For AlCuRuW (Pmmm), the aim is a Fermi velocity of 5.121 ×10⁵ m/s, within 0.008 ×10⁵ m/s. The pressure is varied, and each setting is calculated with WC in FLEUR. The atomic positions and cell shapes had been optimised with r2SCAN in advance. Calculations are available only at 0, 2.5, 5 and 7.5 GPa.

At 0 GPa, the first calculation gives 5.070 ×10⁵ m/s. The first run used an extreme setting, and its value was too low. Only settings on one side therefore remain. The next run uses 2.5 GPa. It gives 5.124 ×10⁵ m/s. This meets the target of 5.121 ×10⁵ m/s within the tolerance. Two runs were needed in total.